The question here is at which share of N replaced by C the lattice parameter c of Si3Ge2SnN8 (Pm) reaches 7.99 Å, within 0.01 Å. We answer it with PBEsol calculations in VASP 6.6.1. The available settings are limited to 0, 4.17, 6.25 and 12.5 %.

At 6.25 %, the first calculation yields 8.05 Å. Since the value is too high and one run shows no direction, we add a run at 4.17 %. It comes out at 8.03 Å. From a straight line through the previous two runs, the estimate is about 0.0 %. The next run is at 0 %, as near to it as we can get, giving 8.00 Å. The result is close enough to the target, so we are done after three runs.